The question is which biaxial strain in the (100) plane brings the volume per atom of CoNiSiGe (P4mm) to 11.63 Å³, within 0.01 Å³. Each run uses LDA in SIESTA 5.4.2. Runs can be made at -3, -1.5, 0, +1.5 and +3 % and at no other settings.

The first run, at 0 %, gives 11.58 Å³.
It is known that stretching a crystal usually gives it more volume. With the current value too low, the next setting is +3 %, giving 11.68 Å³.
A straight line through the last two runs reaches the target at about +1.5 %. The nearest available setting, +1.5 %, gives 11.63 Å³.
This is within tolerance of the target, 11.63 Å³, and the search ends after three runs.